### Selection of a crystal by formation energy from crystals of three elements

Which of 11 crystals of three elements has a formation energy of -0.587 eV/atom, within 0.100 eV/atom? To answer this, PBE+U calculations in VASP were run for one candidate at a time.

The mean atomic mass of each candidate was already known and is listed below.

```
candidate         mean atomic mass (u)
MnCo4O5 (P3m1)                   37.07
Gd4Ir9Ge5 (R-3m)                151.23
EuAlCo4 (P6/mmm)                 69.11
Rb4Fe3O6 (C2/m)                  46.57
Eu6Ag16C (Im-3m)                115.20
InFe6O8 (Fm-3m)                  38.53
MnCr2F12 (I-42d)                 25.79
GdIr4B4 (P4_2/n)                107.71
GdOs4Sn6 (I-42m)                148.22
Ba5Cr5O14 (C2/m)                 48.78
GdIr4Sn12 (Im-3)                138.27
```

Among crystals of three elements, a higher mean atomic mass had mostly gone with a higher formation energy in earlier results. The search used this as a guide, within crystals of three elements only.

1. First, InFe6O8 was calculated. Its formation energy came out as -1.481 eV/atom.
2. The result lay below the target. The next candidate, GdIr4B4, had a higher mean atomic mass (107.71 u) and gave -0.547 eV/atom.

With this result inside the tolerance, the crystal was identified and no further candidates were examined. The search used two runs.